Target: an in-plane stress of 0.757 GPa for BaAl4 (I4/mmm), within 0.200 GPa. Variable: biaxial strain in the (001) plane. Method: r2SCAN in VASP 6.6.1. The available settings are limited to -1.5, -0.75, +0.75 and +1.5 %.

First run, at -1.5 %: -1.617 GPa. The result so far is too low, and more stretching needs more tensile stress. This points to +0.75 %, which gives 0.727 GPa. This is within tolerance. The search ends.